## Searching among crystals that contain lutetium for a chosen band gap

Using VASP 6.6.1 with PBE, we calculate the band gap of 9 crystals that contain lutetium one at a time, until one reaches 1.012 eV within 0.100 eV. The following table gives the mean nearest-neighbour distance for each candidate, as obtained in earlier calculations.

```
candidate	structure	mean nearest-neighbour distance (Å)
Lu4Te3O3	Cm	2.391
LuAlO3	R3m	1.942
LaLuF6	P2/m	2.271
LuScGa2O6	P-3m1	2.005
LaLu2AlO6	Amm2	2.105
Lu4HfSe4O4	C2/m	2.347
LaLuO3	R-3c	2.225
LuHf	WC type	3.249
LaLuCu2O4	C2/m	1.951
```

Earlier results for crystals that contain lutetium show that those with a larger mean nearest-neighbour distance mostly have a smaller band gap. We use this to guide the choice of candidates.

1. The first candidate is LuScGa2O6, and its band gap comes out as 2.554 eV.
2. This is too high, so we turn to a crystal with a larger mean nearest-neighbour distance: LaLuF6, whose mean nearest-neighbour distance is 2.271 Å. It gives 6.458 eV.
3. Against our rule of thumb, LaLuF6 takes us away from the target. Other factors besides the mean nearest-neighbour distance must matter, and we proceed with the search. Since the value is too high, the next candidate should have a larger mean nearest-neighbour distance. We take Lu4Te3O3, with 2.391 Å, which gives 0.974 eV.

With this, the target of 1.012 eV is met, and the search among the crystals ends.